**A crystal with a wanted volume per atom among crystals with the half-Heusler structure**

Among 9 crystals with the half-Heusler structure, we search for one with a volume per atom of 22.58 Å³ within 0.30 Å³, calculating each candidate separately with r2SCAN in the unnamed code. The table gives the known mean atomic mass of the candidates.

```
candidate	mean atomic mass (u)
NiSnC	63.14
NiSiC	32.93
ScAuSn	120.21
PdWSi	106.12
HfRhP	104.12
NiGeC	47.78
VFeBi	105.26
AlGaAu	97.89
NiPbC	92.63
```

To guide the choice, we use a trend from earlier results for crystals with the half-Heusler structure: those with a higher mean atomic mass mostly have a larger volume per atom. To start, we take NiSnC, which gives 14.07 Å³. As the value falls short of the target, the next candidate should have a higher mean atomic mass. This is ScAuSn, at 120.21 u, which gives 22.51 Å³. This is the crystal we were looking for, so the search ends.